# Matching a wanted volume per atom for ZnTe (zinc blende) by adjusting the biaxial strain in the (001) plane

Find the biaxial strain in the (001) plane for which the volume per atom of ZnTe (zinc blende) is 27.503 Å³, to within 0.040 Å³. The volume per atom comes from revPBE+D3(BJ) calculations in CP2K 2026.2. The available settings are -3.6, -2.4, -1.2 and 0 %. There are no runs at any other setting.

Starting point: -2.4 %, which gives 27.206 Å³.

We know that stretching a crystal usually gives it more volume. With the current value too low, that points to -1.2 %, and the run there gives 27.494 Å³.

That meets the target of 27.503 Å³ within the tolerance, which ends the search.